The task is to find, among 10 crystals of the NiAs type, a crystal with a density of states near the Fermi level of 0.450 states/eV per atom, to within 0.010 states/eV per atom. Each candidate is calculated separately with WC in Elk 10.4.9. These calculations start from structures relaxed with PBEsol.

For guidance we use the mean atomic mass, which is known for all candidates:

```
candidate	mean atomic mass (u)
MnTe	91.3
NbN	53.5
RhB	56.9
WP	107.4
GaPb	138.5
MgPb	115.8
AlP	29.0
CrTe	89.8
AlAg	67.4
AuSn	157.8
```

Earlier results for crystals of the NiAs type show that those with a higher mean atomic mass mostly have a higher density of states near the Fermi level. This guides the choice of the next candidate.

For AlAg, the first candidate, the calculation gives 0.334 states/eV per atom. This is too low, so the next candidate has a higher mean atomic mass: MnTe, with 91.3 u. It gives 0.448 states/eV per atom. With this result the target of 0.450 states/eV per atom is met, and the search among the crystals is complete.